Choice of share of Sn replaced by Ge for a required formation energy in SnF2 (P4_12_12)

Task: find the share of Sn replaced by Ge at which the formation energy of SnF2 (P4_12_12) reaches -2.2505 eV/atom, within 0.0100 eV/atom. Calculations use PET-MAD-S 1.6 in UPET 0.3.1. The calculations cover 0, 25, 50, 75 and 100 %. No other settings are available.

The first run is at 25 %. It gives -2.3544 eV/atom. The value is below target. To find the direction, we run at 50 %. Result: -2.2969 eV/atom. A linear estimate puts the target near 70 %. The run at 75 %, the nearest available, gives -2.2518 eV/atom. That meets the target of -2.2505 eV/atom within the tolerance. No further runs are needed.